Sought is the crystal among 13 crystals that contain aluminium with an effective electron mass of 0.56 mₑ, within 0.02 mₑ. The effective electron mass is calculated one candidate at a time with WC in SIESTA 5.4.2.

For each candidate, the minimum direct gap from previous calculations is shown in the table below.

| candidate | structure | minimum direct gap (eV) |
|---|---|---|
| ScAlGaInO6 | R3 | 2.89 |
| Sc5AlN6 | P-6m2 | 1.39 |
| Al3Ga2As4P | Imm2 | 1.22 |
| ScAlGaInS6 | R3 | 1.57 |
| LaLuAl2O6 | Imm2 | 4.31 |
| AlP | wurtzite | 2.32 |
| AlGa2As2P | P3m1 | 0.97 |
| Lu2ScAlO6 | C2/m | 3.80 |
| ScAlIn2O6 | C2/m | 1.49 |
| Zn2AlInO5 | P6_3/mmc | 1.71 |
| Al3InP4 | R3m | 1.96 |
| Al7Sb2As2P3 | R3m | 0.68 |
| ScAlGa2O6 | C2/m | 1.66 |

Earlier results for crystals that contain aluminium show that those with a larger minimum direct gap mostly have a larger effective electron mass. This is used to guide the choice of candidates.

Al7Sb2As2P3 is calculated first, giving 0.34 mₑ. The result is too low. Al3InP4, whose minimum direct gap is larger at 1.96 eV, follows and gives 0.33 mₑ. The value for Al3InP4 departs from the target despite the rule of thumb, indicating that the minimum direct gap is not decisive by itself. The search proceeds. Since the value is too low, ScAlGaInO6 is calculated next for its larger minimum direct gap of 2.89 eV. The result is 0.35 mₑ. This is too low, so a crystal with a larger minimum direct gap is taken next: Lu2ScAlO6, with 3.80 eV. It gives 0.55 mₑ. The crystal sought is thus identified after four runs.